**Biaxial strain in the (0001) plane as a control on the volume per atom of Sn3Te2Se (P-3m1)**

The aim here is to find the biaxial strain in the (0001) plane at which Sn3Te2Se (P-3m1) attains a volume per atom of 29.67 Å³, to within 0.05 Å³. The volume per atom is computed with PBEsol in the unnamed plane-wave code. Calculations are available only at the following settings: -1.2, 0, +1.2 and +2.4 %.

Starting at 0 %, the result is 29.38 Å³. The current value is too low, and the physics offers a clear guide here: stretching a crystal usually gives it more volume. Following this, the search turns to +2.4 %, where the value is 29.99 Å³. Fitting a straight line to the last two results gives an estimate of about +1.1 %. The nearest available choice is +1.2 %, where the calculation returns 29.69 Å³. That result is close enough to the target, so no further runs are needed. In total the search took three runs.

The table below lists every run described above, in the order in which it was carried out.

| strain (%) | volume per atom (Å³) |
|---|---|
| 0 | 29.38 |
| 2.4 | 29.99 |
| 1.2 | 29.69 |